### Adjusting strain along [100] under uniaxial stress to reach a chosen uniaxial stress in Ti3Al8Mo (Amm2)

Task: set the strain along [100] under uniaxial stress so that the uniaxial stress of Ti3Al8Mo (Amm2) is -1.37 GPa, within 0.30 GPa. Method: r2SCAN. Program: VASP. Only the settings -1.5, -0.75, +0.75 and +1.5 % can be computed.

The search starts at +0.75 %. The result is 1.28 GPa. The value so far is too high. Since more stretching needs more tensile stress, the next setting is -1.5 %. It gives -2.66 GPa. Drawing a straight line through the last two results points to about -0.76 %. The next run is at -0.75 %, the nearest possible. It gives -1.31 GPa. This is within the tolerance. The search ends.